At which strain along [0001] under uniaxial stress does the volume per atom of SiO2 (P3_121) come to 12.84 Å³, within 0.02 Å³? We answer this with BKS calculations in LAMMPS. Runs are available at 0, +1.2, +2.4 and +3.6 % and at no other setting.

The search begins at 0 %, which gives 12.72 Å³. It is known that stretching a crystal usually gives it more volume. As the present result is too low, the search continues with +1.2 % and finds 12.83 Å³. That meets the target of 12.84 Å³: +1.2 % gives 12.83 Å³, and the search ends after two runs.